## CoNi7SiGe7 (Cm): setting the mean nearest-neighbour distance by biaxial strain in the (100) plane

The question is which biaxial strain in the (100) plane brings the mean nearest-neighbour distance of CoNi7SiGe7 (Cm) to 2.3153 Å, within 0.0004 Å. Calculations with PBEsol in VASP answer it. The available settings are 0, +0.75, +1.5 and +2.25 %. No others can be run.

The first run, at 0 %, gives 2.3131 Å.

So far the result is too low. Since stretching a crystal usually moves its atoms apart, the next setting is +0.75 %. It gave 2.3153 Å. This is close enough to 2.3153 Å. The search is complete.